## Candidates with a given density from crystals of space group C2/m that contain oxygen

Using PET-MAD-S 1.6+D3(BJ) in UPET 0.3.1, the density is calculated candidate by candidate until one of the 15 crystals of space group C2/m that contain oxygen comes within 0.2 g/cm³ of 6.5 g/cm³.

The mean atomic mass is already known for every candidate and is listed below.

| candidate | mean atomic mass (u) |
|---|---|
| MgCdH4O4 | 20 |
| Si3GeO8 | 24 |
| Mg2CdO3 | 35 |
| Hg6Si2O7 | 91 |
| ZrMo2O8 | 37 |
| TaAlO4 | 45 |
| GeSn3O8 | 46 |
| AlWO4 | 46 |
| ZrHfMo4O16 | 41 |
| Mg2ZnO3 | 27 |
| Ti3GeO8 | 29 |
| Ga2O3 | 37 |
| Al2O3 | 20 |
| Sr2ZnTeO6 | 46 |
| TiO2 | 27 |

For crystals of space group C2/m that contain oxygen, earlier results suggest that the density is mostly higher where the mean atomic mass is higher. Candidates are chosen with this in mind.

Starting with Si3GeO8, the calculation gives 4.9 g/cm³.

The result falls short of the target. Moving to a higher mean atomic mass, the next candidate is TaAlO4 (45 u), which gives 6.4 g/cm³.

That makes it the crystal sought, and the search stops after two runs.